# Adjusting the thickness of a film with (100) faces to reach a wanted net spin moment per atom in LiMnAs (P4/nmm)

The net spin moment per atom of LiMnAs (P4/nmm) depends on the thickness of a film with (100) faces. We look for the thickness of a film with (100) faces at which it equals 1.1 μB, within 0.1 μB. All runs use PBE in VASP 6.6.1. The crystal structures were relaxed beforehand with PBEsol. Runs are possible only at the settings 3.8, 5.7, 7.6 and 9.6 Å.

At 5.7 Å, the calculation gives 0.9 μB. The result is below the target. To learn which way the value moves, we run at 3.8 Å. This gives 1.1 μB. The result at 3.8 Å, 1.1 μB, is close enough to 1.1 μB. We stop after two runs.